Crystals of space group Fd-3m: crystal with a given density

Target: a density of 4.6 g/cm³ within 0.4 g/cm³. Candidates: 13 crystals of space group Fd-3m. Calculations: PET-OMAD-S, UPET, one at a time.

Candidates and their known mean atomic mass:

| candidate | mean atomic mass (u) |
|---|---|
| AlIn | 71 |
| Si3N4 | 20 |
| CO2 | 15 |
| Pb2Sb2O7 | 70 |
| KSbO3 | 42 |
| Sn3N4 | 59 |
| Ge3N4 | 39 |
| TiTe2 | 101 |
| MgAl | 26 |
| Ta2C | 125 |
| Hg2Pt2O7 | 82 |
| AlTlO2 | 66 |
| TiO2 | 27 |

In earlier results for crystals of space group Fd-3m, the density is mostly higher where the mean atomic mass is higher. This is used to select among the candidates. First candidate: TiTe2, with a density of 6.5 g/cm³. Above the target, so the choice moves to a lower mean atomic mass. Hg2Pt2O7 (82 u) gives 11.5 g/cm³. Result for Hg2Pt2O7: further from the target, against expectation from mean atomic mass. The search continues nonetheless. Since the last result is too high, the next candidate has a lower mean atomic mass: Si3N4, at 20 u, giving 4.0 g/cm³. The last two results, joined by a straight line, place the target near a mean atomic mass of 25 u. MgAl, with 26 u, comes nearest and gives 2.2 g/cm³. The result for MgAl moved away from the target, against the rule of thumb. So mean atomic mass is not all that counts. The search continues. Since the last result is too low, the next candidate has a higher mean atomic mass: KSbO3, at 42 u, giving 4.8 g/cm³. The result matches the target 4.6 g/cm³, so this is the crystal looked for. The search stops after five runs.